Adjusting the pressure to set the minimum direct gap of ScGa2InO6 (R3)

For ScGa2InO6 (R3), we searched for the pressure yielding a minimum direct gap of 3.23 eV within 0.02 eV, with each run calculated at the PBEsol level in Quantum ESPRESSO 7.5. Runs can be carried out only at 0, 3, 6 and 12 GPa, with no intermediate settings.

The search starts at 0 GPa with a result of 2.99 eV.

With the first run placed at one end of the range of settings and its result too low, all remaining candidates lie on a single side. Among them, 3 GPa comes next, and it gives 3.11 eV.

A straight line through the last two runs reaches the target at about 6.0 GPa. The nearest available setting is 6 GPa, which gives 3.22 eV.

The value is within the tolerance, which ends the search.